What we set out to find was the strain along [100] under uniaxial stress that brought the transverse strain of HfNb3O8 (Pmmm) to 0.327 % within 0.070 %, using r2SCAN calculations in VASP 6.6.1. Only the settings -2, -1, +1 and +2 % are admissible for the calculations.

Our first try was at -2 %, which came out at 0.660 %.

At this point the value was too high. We knew that a crystal that is stretched in one direction usually shrinks across it, so we moved to -1 %, which gave 0.332 %. This was close enough to 0.327 %, so no further runs were needed.